Target: an effective electron mass of 0.051 mₑ, within 0.010 mₑ, among 9 crystals that contain phosphorus. Candidates are calculated one at a time with r2SCAN+rVV10 in VASP 6.6.1. All crystal structures come from a prior relaxation with r2SCAN. Earlier calculations give the following values of band gap for the candidates.

| candidate | structure | band gap (eV) |
|---|---|---|
| Cd2Ge2AsP3 | C2 | 0.919 |
| Zr2As3PS12 | Pm | 1.430 |
| Ga3In2P5 | R3m | 1.178 |
| Cd2Sn2AsP3 | C2 | 0.540 |
| Ga7As6P | R3m | 1.055 |
| Ga2In4As3P3 | P3m1 | 0.371 |
| NaSrIn3P4 | P-43m | 0.613 |
| Al2Ga6AsP7 | P3m1 | 1.566 |
| Al2In6AsP7 | P3m1 | 1.421 |

Among crystals that contain phosphorus, a larger band gap mostly goes with a larger effective electron mass, according to earlier results. The search uses this. Cd2Ge2AsP3 is calculated first: 0.076 mₑ. A candidate with a smaller band gap should bring the value down. The next one is NaSrIn3P4, whose band gap is 0.613 eV, and it gives 0.077 mₑ. The result for NaSrIn3P4 moved away from the target, against the rule of thumb. Band gap is not all that counts. The search continues. A candidate with a smaller band gap should bring the value down. The next one is Cd2Sn2AsP3, whose band gap is 0.540 eV, and it gives 0.049 mₑ. This crystal matches the target of 0.051 mₑ. The search ends after three runs.